### Which pressure gives Al2Ga2Se3S (P3m1) the wanted lattice parameter c

Finding the pressure at which the lattice parameter c of Al2Ga2Se3S (P3m1) is 31.0732 Å, within 0.0800 Å, took several r2SCAN+D3(BJ) calculations in VASP, which I describe below. The settings open to us are 0, 1, 2, 3 and 4 GPa, and no other values can be run.

The first run, at 0 GPa, gave 32.1753 Å. The value so far was too high, and since pressure usually shortens the lattice parameters, the next setting had to lie on the side that corrects this. I chose 1 GPa, which gave 31.5161 Å. A linear estimate from the last two runs gives roughly 1.7 GPa, and since 2 GPa is the nearest available setting, I ran that and obtained 31.0785 Å. Since this lies within the tolerance, the search was complete after three runs.